Among 13 crystals of space group P6/mmm, one is sought with a shear modulus of 200.7 GPa, within 7.0 GPa. Since each shear modulus must be calculated with PET-OMAD-S in UPET, the candidates are taken one by one. Values of the formation energy from earlier calculations are available for all candidates and are listed below.

```
candidate	formation energy (eV/atom)
HfAl3B8	-0.251
Mg3ScB8	-0.316
NaZn2	0.092
TaMo2B6	-0.459
Na2Tl	-0.091
SrZn2Cu3	-0.132
HfTi3B8	-1.090
LiZn2	-0.166
Y3ZrB8	-0.737
Hf3AlB8	-0.770
HfBe5	-0.229
HfNbB4	-0.928
TaB2	-0.719
```

In earlier results for crystals of space group P6/mmm, the formation energy and the shear modulus mostly move in opposite directions: a higher formation energy goes with a lower shear modulus. This is used to select the next candidate. We begin with Y3ZrB8, which gives 159.5 GPa. The value is below the target, which points to a lower formation energy. Accordingly, HfNbB4 (formation energy -0.928 eV/atom) is calculated and gives 197.0 GPa. This crystal is therefore the one that was sought, and the search ends here.